### The biaxial strain in the (0001) plane needed for a set volume per atom of GaP (R-3m)

For GaP (R-3m), find the biaxial strain in the (0001) plane that gives a volume per atom of 21.023 Å³, within 0.060 Å³. Method PBEsol, program VASP. Runs are possible only at 0, +1.2, +2.4 and +3.6 %.

Start at +3.6 %, giving 21.414 Å³. Stretching a crystal usually gives it more volume. With the value too high, this points to +2.4 %, which gives 20.988 Å³. That meets the target of 21.023 Å³ within tolerance after two runs. Search complete.